## Matching a wanted maximum gap near the Fermi level among rubidium-doped crystals

The question is which of 9 rubidium-doped crystals has a maximum gap near the Fermi level of 2.418 eV, within 0.200 eV. The maximum gap near the Fermi level is calculated with PBE in VASP, for one candidate at a time.

Earlier calculations give the change in volume per atom for every candidate. They are listed below.

```
candidate	crystal structure	defect	change in volume (%)
CsLiSO4	P6_3	Rb-doped, cell of 28 atoms	-1.7
K5Sr2Sb3	I4/mmm	Rb-doped, cell of 30 atoms	0.4
Cs2SnCl6	Fm-3m	Rb-doped, cell of 36 atoms	-1.0
K2PH4N	Pm	Rb-doped, cell of 32 atoms	2.0
K2LiAgS2	P-4m2	Rb-doped, cell of 24 atoms	1.2
BaTiO3	R3m	Rb-doped, −1% biaxial strain in the (0001) plane, cell of 35 atoms	-0.1
CsHF2	I4/mcm	Rb-doped, cell of 32 atoms	-1.9
KNaTiF6	F-43m	Rb-doped, cell of 36 atoms	1.0
K6BrCl5	P2/m	Rb-doped, cell of 24 atoms	1.3
```

For rubidium-doped crystals, a larger change in volume per atom mostly goes with a smaller maximum gap near the Fermi level. The search uses this as a guide. The search begins with Rb-doped K2LiAgS2, which gives 1.397 eV. Since this is too low, Rb-doped K5Sr2Sb3 is chosen next. Its change in volume per atom, 0.4 %, is smaller. It gives 0.447 eV. This is further from the target than before, although the rule of thumb said otherwise. The case of Rb-doped K5Sr2Sb3 shows that the change in volume per atom is not all that counts. The search goes on. Since the result is too low, we turn to Rb-doped CsLiSO4, which has a smaller change in volume per atom (-1.7 %). It gives 5.376 eV. A straight line through the last two results puts the target at a change in volume per atom of about -0.4 %. Of the candidates left, Rb-doped BaTiO3 comes nearest, at -0.1 %. It gives 2.520 eV. This crystal is the one sought. The search took four runs.